We search among 11 crystals that contain selenium for one whose maximum zone-centre phonon frequency without LO shift equals 198 cm⁻¹ to within 9 cm⁻¹. Each candidate is calculated in turn, using rVV10 in the unnamed plane-wave code.

Earlier calculations give the volume per atom of each candidate, and these values are listed in the table below.

\begin{tabular}{lrr}
\hline
candidate & structure & volume per atom (Å³) \\
\hline
GaAsP2Se6 & R3 & 26.17 \\
Hf2SeS3 & P3m1 & 23.46 \\
H3Se2C4NO & P-1 & 13.00 \\
Sb4Te4SeS & P2/m & 31.58 \\
Ge4Se3S & Pm & 24.40 \\
ReSeS & P-6m2 & 19.77 \\
HfTeSe & C2/m & 28.83 \\
GeSnSe2 & Pmc2\_1 & 26.93 \\
Ag2WSe4 & I-42m & 27.41 \\
Sc2Te2Se & R-3m & 28.04 \\
Sc3BiTe2Se4 & Cm & 27.98 \\
\hline
\end{tabular}

Among crystals that contain selenium, a larger volume per atom has mostly gone together with a lower maximum zone-centre phonon frequency without LO shift in earlier results, and the search uses this to decide which candidate to try.

Taking Sc2Te2Se first, we obtain 252 cm⁻¹.

Because the last value is too high, the next candidate should have a larger volume per atom. HfTeSe, at 28.83 Å³, is chosen and yields 193 cm⁻¹.

Because this result meets the target of 198 cm⁻¹ within the tolerance, this crystal is the one the search was after.